Among 10 crystals that contain indium, we look for one whose band gap comes to 2.60 eV, allowing 0.08 eV either way. We calculate the band gap with G0W0@r2SCAN in VASP, one crystal at a time. The crystal structures used here were relaxed beforehand with a different method, r2SCAN. We already know the mean atomic mass of every candidate. It is shown in the table below.

| candidate | structure | mean atomic mass (u) |
|---|---|---|
| AlIn6Sb7 | R3 | 112.02 |
| Sc2AlIn2N5 | R-3m | 41.66 |
| LiInO2 | I4_1/amd | 38.44 |
| Sc2GaIn2N5 | R-3m | 45.93 |
| YSc2In2N5 | R-3m | 47.85 |
| Sc2AlInN4 | C2/m | 35.97 |
| AlGa4In3N8 | Pm | 47.65 |
| GaInAg2S4 | I-42m | 66.07 |
| LiInS2 | I-42d | 46.47 |
| AlGaIn2P4 | R3m | 56.28 |

Let us use what is already known about crystals that contain indium. For these crystals, earlier results show that a higher mean atomic mass mostly comes with a smaller band gap, and this helps us decide which candidate to try.

To begin, we calculate AlGaIn2P4 and obtain a band gap of 1.95 eV. Too low. So the next pick has a lower mean atomic mass. Sc2AlIn2N5, with 41.66 u, gives 2.53 eV. This matches the target of 2.60 eV, so this crystal is the one we were looking for. The search took two runs.